This part of the work searches over biaxial strain in the (001) plane for MnGaCu2Se4 (I-4) until its in-plane stress matches -0.5 GPa to within 0.1 GPa, using PBE calculations in VASP 6.6.1. We can carry out the calculations at -1.6, -0.8, +0.8 and +1.6 %, and at no other settings.

We started at +1.6 % and got 0.9 GPa. So far the result is too high. Since more stretching needs more tensile stress, we moved to +0.8 % next, and that gave 0.4 GPa. A linear estimate from the last two runs points to about -0.64 %. The nearest available setting is -0.8 %, and it gives -0.5 GPa. With that inside the tolerance, we can stop. The search used three runs altogether.